**Searching crystals that contain indium for a given Young's modulus**

There are 12 candidates, all crystals that contain indium. The goal is a Young's modulus of 48.3 GPa, with a tolerance of 10.0 GPa. Calculations use PBE in the unnamed code, one crystal at a time. The volume per atom of every candidate is known from earlier calculations. It is listed below.

| candidate | structure | volume per atom (Å³) |
|---|---|---|
| YSc2InN4 | R3m | 12.671 |
| Sc3InN4 | Pm-3m | 11.900 |
| GaInO3 | R-3 | 11.585 |
| YScInN3 | P3m1 | 13.068 |
| ZnIn2GeO6 | P-6m2 | 12.480 |
| Sc4Al3InN8 | C2/m | 10.588 |
| Y2Ga5In | I4/mmm | 20.625 |
| Ga4In2As3P3 | Cm | 23.977 |
| In3Sb2As | P3m1 | 34.189 |
| Sc3Ga2InN6 | C2/m | 11.281 |
| In5Sb4As | Imm2 | 35.059 |
| GaInAsP | I2_12_12_1 | 24.923 |

The choice is guided by earlier results for crystals that contain indium. There, a larger volume per atom usually means a lower Young's modulus. The search starts with YScInN3. The result is 240.6 GPa. The result is too high. Next is GaInAsP, with a larger volume per atom (24.923 Å³). It gives 89.2 GPa. The result exceeds the target. So the search moves to a larger volume per atom, picking In3Sb2As (34.189 Å³). The result is 51.0 GPa. This is the crystal that was looked for. The search took three runs.